### Finding the biaxial strain in the (10-10) plane that gives AlGaO3 (R3c) a target density

At which biaxial strain in the (10-10) plane does the density of AlGaO3 (R3c) reach 5.324 g/cm³, within 0.010 g/cm³? We answer this with PBEsol calculations in VASP 6.6.1. Runs are possible only at -1.5, -0.75, 0, +0.75 and +1.5 %.

The search begins at 0 %, which gives 5.273 g/cm³. So far the value is too low. We know that stretching a crystal usually lowers its density. The search therefore moves to -1.5 % and obtains 5.376 g/cm³. A straight line through the last two runs reaches the target at about -0.74 %. The nearest available setting is -0.75 %. It gives 5.324 g/cm³. The result meets the target of 5.324 g/cm³ within the tolerance. The search ends after three runs.

The following table gives every run in sequence.

```
strain (%)  density (g/cm³)
0                     5.273
-1.5                  5.376
-0.75                 5.324
```